Which of the films with (11-20) faces meets a target electron affinity

The task is to find which of 16 films with (11-20) faces has an electron affinity of 4.66 eV, to within 0.10 eV. Calculations with LDA in SIESTA give the electron affinity of one candidate at a time. Earlier calculations supply the band gap for all candidates, and the table below lists them.

| candidate | crystal structure | film | band gap (eV) |
|---|---|---|---|
| CaPbTe2(11-20) | – | 9 Å, Te at the surface | 1.4 |
| ZnHgTeSe(11-20) | P3m1 | 6.4 Å | 1.8 |
| AlP(11-20) | wurtzite | 3.9 Å | 2.1 |
| MgSnCS(11-20) | R3m | 3.8 Å | 0.9 |
| In2CO(11-20) | P-6m2 | 3.9 Å | 0.2 |
| GaAlN2(11-20) | P3m1 | 9.4 Å | 2.5 |
| GeTe(11-20) | R3m | 4.2 Å | 0.4 |
| MgCdTe2(11-20) | P3m1 | 9.1 Å | 2.2 |
| GeSnTeSe(11-20) | R3m | 8.3 Å | 0.7 |
| KYF4(11-20) | R-3m | 4.0 Å | 7.1 |
| ZnSe(11-20) | wurtzite | 7.9 Å | 2.4 |
| MgPbTeSe(11-20) | R3m | 6.4 Å | 0.4 |
| NaTlF2(11-20) | R-3m | 7.0 Å | 2.8 |
| LiNbO3(11-20) | R3c | 7.6 Å | 2.6 |
| ZnSiN2(11-20) | P3m1 | 4.6 Å | 1.2 |
| GaInBiSb(11-20) | R3m | 4.5 Å | 0.9 |

Earlier results indicate that, within films with (11-20) faces, the electron affinity is mostly smaller where the band gap is larger. This trend guides the selection.

The first candidate is ZnHgTeSe(11-20), and its electron affinity is 3.70 eV. Since the value is too low, the search moves to In2CO(11-20), whose band gap is smaller at 0.2 eV. Its result is 4.74 eV. This crystal fits the target of 4.66 eV, and the search concludes after two runs in total.